Fermi velocity of ZnPd (P4/mmm) as a function of strain along [100] under uniaxial stress

The strain along [100] under uniaxial stress required for ZnPd (P4/mmm) to have a Fermi velocity of 9.858 ×10⁵ m/s, within a tolerance of 0.070 ×10⁵ m/s, is found through a series of PBEsol calculations in VASP. Calculations are available only at the settings -2, -1, 0, +1 and +2 %.

The opening run is made at 0 % and gives 10.882 ×10⁵ m/s. This value is too high, and a single run does not show which direction to take, so a second run is made at −2 %. It gives 11.151 ×10⁵ m/s. Reversing the direction of the last step, the next run at +1 % gives 10.563 ×10⁵ m/s. The last step moved in the right direction but not far enough, so the next run is made at +2 %. It gives 9.830 ×10⁵ m/s. The result therefore matches the target of 9.858 ×10⁵ m/s within the tolerance, and no further runs are needed.